We look for a crystal with a maximum instantaneous d-shell moment of 3.92 μB within 0.09 μB among 10 crystals that contain phosphorus. Each candidate gets its own PBEsol+DMFT calculation in w2dynamics 1.1.5 on the bands of Quantum ESPRESSO 7.5. The calculations start from structures already relaxed with PBEsol. The DMFT results are for the paramagnetic state at 600 K. Earlier calculations give the maximum lasting d-shell moment of each candidate, as the following table lists.

| candidate | structure | max. lasting moment of a d shell (μB) |
|---|---|---|
| LaMnPO | P4/nmm | 1.5 |
| Mn3P4 | Immm | 3.5 |
| Co3P4 | Immm | 0.2 |
| FeNiP | P-62m | 1.0 |
| Fe2P2O7 | C2/m | 3.9 |
| CaMn2P2 | P-3m1 | 1.8 |
| LaNiPO | P4/nmm | 0.1 |
| RbMnP | P4/nmm | 1.9 |
| Cr3P4 | Immm | 0.4 |
| MoP | NiAs type | 0.1 |

Among crystals that contain phosphorus, a larger maximum lasting d-shell moment mostly goes with a larger maximum instantaneous d-shell moment, according to earlier results. This guides our choice of candidates.

The search begins with Mn3P4 and obtains 3.65 μB. We need a larger maximum lasting d-shell moment and take Fe2P2O7, with 3.9 μB. It returns 3.89 μB. With this the target 3.92 μB is reached, and this crystal is our answer. The search uses two runs.